Here's a search for the biaxial strain in the (0001) plane at which Ga3AlAs4 (P3m1) has a volume per atom of 23.574 Å³ (tolerance 0.030 Å³). All runs are GFN1-xTB, done in tblite 0.8.0. Keep in mind that runs are only possible at 0, +0.5, +1 and +1.5 %, so the answer has to be one of those settings.

At 0 %, the first calculation comes out at 23.402 Å³. As the value is too low and stretching a crystal usually gives it more volume, the search shifts to +0.5 %. That run gave 23.588 Å³. This one is inside the tolerance, which ends the search. Interpolated between the runs, the setting for exactly 23.574 Å³ is about +0.462 %.